Selecting from crystals that contain barium by effective electron mass

We search 13 crystals that contain barium for one with an effective electron mass of 0.276 mₑ to within 0.020 mₑ, running PBE calculations in GPAW 26.7.0 one candidate at a time. The geometries used here come from an earlier relaxation with PBEsol. Earlier work has given us the band gap for all candidates, shown in the following table.

\begin{tabular}{lrr}
\hline
candidate & structure & band gap (eV) \\
\hline
BaSr3Mg2P3Cl3 & Cm & 0.56 \\
Ba3Sn4PbO12 & Pmm2 & 1.36 \\
Ba3ZrPb2O9 & P-3m1 & 1.10 \\
BaHf2SnO6 & Pmm2 & 3.23 \\
BaSrHfTiO6 & Pmm2 & 2.56 \\
BaZrPb2O7 & Imma & 0.65 \\
BaSb2O6 & P-31m & 3.11 \\
Ba2TiPbO6 & Fm-3m & 1.60 \\
BaSr2Ti3O9 & Cmmm & 1.87 \\
BaTiAl2O6 & R32 & 1.59 \\
BaSrCdO3 & Imm2 & 0.77 \\
BaLi2GeSe4 & I-42m & 1.25 \\
BaSrTi2O6 & P4/mmm & 1.88 \\
\hline
\end{tabular}

Earlier results for crystals that contain barium show that those with a larger band gap mostly have a larger effective electron mass. We use this to guide the choice.

Our first calculation is for BaSb2O6, and it gives an effective electron mass of 0.433 mₑ.

That is too high, so the next candidate should have a smaller band gap: BaSrTi2O6, with 1.88 eV. It gives 0.577 mₑ.

With BaSrTi2O6, the result went the wrong way, so the band gap clearly is not the whole story. We keep searching. With the result above the target, the next choice is BaZrPb2O7, which has a smaller band gap of 0.65 eV. Its result is 0.273 mₑ.

This crystal is the one we were looking for, and the search stops here.